**Selecting from crystals that contain europium by Young's modulus**

The target is a Young's modulus of 67.87 GPa, within 4.00 GPa, among 14 crystals that contain europium. Each candidate is calculated separately with SevenNet-0 in SevenNet.

Earlier calculations supply the following values of formation energy:

<table>
<tr><th>candidate</th><th>structure</th><th>formation energy (eV/atom)</th></tr>
<tr><td>Eu2SeO</td><td>R-3m</td><td>-2.278</td></tr>
<tr><td>EuNb2O6</td><td>P4/mmm</td><td>-2.783</td></tr>
<tr><td>SrEuNF</td><td>R3m</td><td>-1.952</td></tr>
<tr><td>EuPbTe2</td><td>R-3m</td><td>-1.057</td></tr>
<tr><td>Eu3GaO</td><td>Pm-3m</td><td>-1.373</td></tr>
<tr><td>Ca2Eu2As2O</td><td>I4/mmm</td><td>-1.760</td></tr>
<tr><td>KEuHfNbO6</td><td>P4_2/mmc</td><td>-2.922</td></tr>
<tr><td>EuScMn4P4</td><td>P2/m</td><td>-0.768</td></tr>
<tr><td>EuZn2AsP</td><td>P3m1</td><td>-0.726</td></tr>
<tr><td>EuSnAsN</td><td>P3m1</td><td>-0.070</td></tr>
<tr><td>EuZnAlP2</td><td>P2_1/m</td><td>-0.763</td></tr>
<tr><td>EuZrS2F2</td><td>P4mm</td><td>-2.542</td></tr>
<tr><td>EuAlGa3</td><td>I4mm</td><td>-0.433</td></tr>
<tr><td>Eu2TeSe</td><td>R-3m</td><td>-1.869</td></tr>
</table>

For crystals that contain europium, earlier results link a higher formation energy to lower values of Young's modulus in most cases, which guides the choice of candidate.

The search starts with KEuHfNbO6: 233.87 GPa. This is above the target. A candidate with a higher formation energy should help, and EuSnAsN has one, at -0.070 eV/atom. Its result is 14.78 GPa. A linear estimate from the last two results points to a formation energy of about -0.761 eV/atom. The nearest remaining candidate is EuZnAlP2, at -0.763 eV/atom, which gives 69.50 GPa. This crystal is the one looked for, found after three runs.